Comparing films with (110) faces that contain oxygen against a target ionisation energy

The aim is to find, among 11 films with (110) faces that contain oxygen, a crystal with an ionisation energy of 6.240 eV within 0.100 eV. Candidates are calculated one after another with LDA in CP2K.

The mean nearest-neighbour distance of each candidate is known from earlier calculations and is listed below.

| candidate | crystal structure | film | mean nearest-neighbour distance (Å) |
|---|---|---|---|
| YPO4(110) | I4_1/amd | 12.2 Å | 1.6586 |
| ZnO(110) | zinc blende | 6.4 Å | 1.8851 |
| Mg2ZnGeO4(110) | – | 8 Å, Ge at the surface | 2.0750 |
| Mn2As2O7(110) | C2/m | 10.4 Å | 1.7600 |
| Mg2ZnSnO4(110) | – | 8 Å, Sn at the surface | 2.0941 |
| MgO(110) | zinc blende | 8.0 Å | 1.9196 |
| LaSO(110) | Cmce | 8.1 Å | 2.1912 |
| ScAsO4(110) | I4_1/amd | 9.5 Å | 1.7603 |
| MgZnO2(110) | P4/mmm | 6.4 Å | 2.1040 |
| TiO2(110) | rutile | 6.5 Å | 1.8331 |
| ZrO2(110) | I4_1/amd | 4.2 Å | 1.9566 |

The choice here is guided by earlier results for films with (110) faces that contain oxygen: a larger mean nearest-neighbour distance mostly comes with a lower ionisation energy.

For YPO4(110), the first candidate, the calculated ionisation energy is 7.704 eV. To bring the value down, the search moves to a larger mean nearest-neighbour distance. With 1.8331 Å, TiO2(110) is chosen, and it gives 7.827 eV. The rule of thumb did not hold for TiO2(110), whose result lies further from the target. The mean nearest-neighbour distance alone does not decide the outcome, and the search continues. To bring the value down, the search moves to a larger mean nearest-neighbour distance. With 1.9566 Å, ZrO2(110) is chosen, and it gives 5.582 eV. A linear estimate based on the last two results points to a mean nearest-neighbour distance of about 1.9204 Å, and MgO(110), the nearest remaining candidate at 1.9196 Å, yields 5.442 eV. Contrary to the rule of thumb, MgO(110) took the value further from the target. The mean nearest-neighbour distance is clearly not all that counts, and the search continues. To bring the value up, the search moves to a smaller mean nearest-neighbour distance. With 1.8851 Å, ZnO(110) is chosen, and it gives 6.302 eV. With 6.302 eV, ZnO(110) meets the target, after five runs in all.